Finding the strain along [110] under uniaxial stress at which NaCuSe (P4/nmm) reaches a target uniaxial stress

To find the strain along [110] under uniaxial stress that brings the uniaxial stress of NaCuSe (P4/nmm) to 0.9 GPa (tolerance 0.1 GPa), we ran a series of PET-MAD-S 1.6 calculations in UPET. Within this study, runs can be made at -2.4, -1.2, +1.2 and +2.4 % and at no other setting.

The first run, at -1.2 %, gives -0.6 GPa. At this stage the result was too low. It is known that more stretching needs more tensile stress, so +2.4 % was chosen next, giving 0.9 GPa. The result agrees with the target of 0.9 GPa within the tolerance, so the search stopped here.